Calculations with PET-OMAD-S in UPET 0.3.1 are used to find, among 11 crystals of two elements, a crystal with a bulk modulus of 185.67 GPa, within 5.00 GPa. The candidates are treated one at a time. For each candidate, the volume per atom has been determined in previous calculations, as summarised in the table below.

```json
[
  {"candidate": "SiC7 (P-43m)", "volume per atom (Å³)": 6.8},
  {"candidate": "ZrBe5 (P6/mmm)", "volume per atom (Å³)": 10.2},
  {"candidate": "MgCd (Pmma)", "volume per atom (Å³)": 20.5},
  {"candidate": "Sb3Se8 (R-3)", "volume per atom (Å³)": 25.3},
  {"candidate": "PtSi (NiAs type)", "volume per atom (Å³)": 15.7},
  {"candidate": "Hf2Cu (I4/mmm)", "volume per atom (Å³)": 18.2},
  {"candidate": "MgAu (CsCl type)", "volume per atom (Å³)": 17.2},
  {"candidate": "SiGe (rock salt)", "volume per atom (Å³)": 17.3},
  {"candidate": "ZnTe (zinc blende)", "volume per atom (Å³)": 28.0},
  {"candidate": "ZrS2 (Pca2_1)", "volume per atom (Å³)": 19.5},
  {"candidate": "Si9Ge (I-4)", "volume per atom (Å³)": 20.3}
]
```

Among crystals of two elements, a larger volume per atom has generally been found to accompany a lower bulk modulus in earlier results. The selection of candidates is guided accordingly.

1. The search begins with Hf2Cu, for which the calculation gives 113.14 GPa.
2. The result is below the target, which points to a crystal with a smaller volume per atom. For PtSi, with a volume per atom of 15.7 Å³, the value obtained is 184.50 GPa.

The deviation from the target lies within the tolerance. This crystal is accordingly the one sought, found after two runs.